The question here is which strain along [0001] under uniaxial stress gives TaCrWC (P-3m1) a transverse strain of -0.284 %, within 0.060 %, and we settled it with LDA calculations in VASP. Calculations are available only at -2.4, -1.2, +1.2 and +2.4 %, so the answer is limited to these settings.

The search began at +2.4 %, where the value is -0.564 %.

The value so far is too low, and since a crystal that is stretched in one direction usually shrinks across it, the next run moved to +1.2 %, which gave -0.287 %. That is close enough to the target, -0.284 %, and the search stops here after two runs.